Target: a volume per atom of 26.76 Å³ ± 0.05 Å³ for TlCl (CsCl type). The setting varied is uniaxial strain along z, and each run is a PBEsol calculation in the unnamed code. The available settings are limited to -3, -2.5, -2, -0.5, 0, +0.5, +1, +2, +2.5 and +3 %.

Run 1 is at +2.5 % and gives 27.44 Å³. The value so far is too high. Since stretching a crystal usually gives it more volume, the next run used −0.5 %, which gave 26.64 Å³.

Drawing a straight line through the last two results puts the target near −0.05 %. At 0 %, the nearest setting available, the value is 26.77 Å³. The value is accepted, being within the tolerance, and the search ends.